### Selecting a crystal by band gap among crystals of space group C2

Among 16 crystals of space group C2, a crystal with a band gap of 5.3 eV, within 0.2 eV, is sought. Each band gap comes from an HSE06@PBE calculation in GPAW 26.7.0, done one candidate after another. PBEsol was used beforehand to relax the crystal structures.

Each candidate's mean atomic mass is known beforehand and shown in the table below.

| candidate | mean atomic mass (u) |
|---|---|
| Ga4Te3Se3 | 89.9 |
| LaYSi2O7 | 36.0 |
| Zn6Te4SeS | 84.5 |
| InAlN2 | 42.5 |
| Nb2ZnCdO7 | 43.2 |
| Al6SbAs2P3 | 43.9 |
| HfSi3O8 | 32.6 |
| Zn5Te2S3 | 67.8 |
| LaLuSi2O7 | 43.8 |
| NaLiTaNbO6 | 40.0 |
| Ga2Ag2SeS3 | 66.3 |
| Zr2HfO6 | 50.8 |
| Ga3In5P8 | 64.4 |
| YInSi2O7 | 33.8 |
| Ge3SnF8 | 40.7 |
| Hf2SnO6 | 63.5 |

For crystals of space group C2, earlier results indicate that the band gap is mostly smaller where the mean atomic mass is higher, which informs the choice of candidate.

The first candidate is Zr2HfO6, with a band gap of 6.1 eV. Hf2SnO6 follows, as its mean atomic mass of 63.5 u is higher and the last result was too high. The result is 5.3 eV. The search is complete, since this crystal's result is within the tolerance.